## Finding the biaxial strain in the (010) plane at which Zr2HfTiO8 (C222) reaches a target strain normal to the plane

The aim is the biaxial strain in the (010) plane that brings the strain normal to the plane of Zr2HfTiO8 (C222) to 3.26 %, within 0.40 %. Calculations with LDA in SIESTA 5.4.2 answer this. Calculations are available only at -3, -1.5, +1.5 and +3 %.

The first run, at -1.5 %, gives 2.26 %. Because a crystal that is stretched in a plane usually gets thinner across it, a value that is too low calls for -3 %. This gives 4.47 %. Between the neighbouring settings -3 % and -1.5 % the result passes the target of 3.26 %, yet neither run is within tolerance. The nearest result is 2.26 %, from -1.5 %. Interpolating linearly gives about -2.2 % for the target.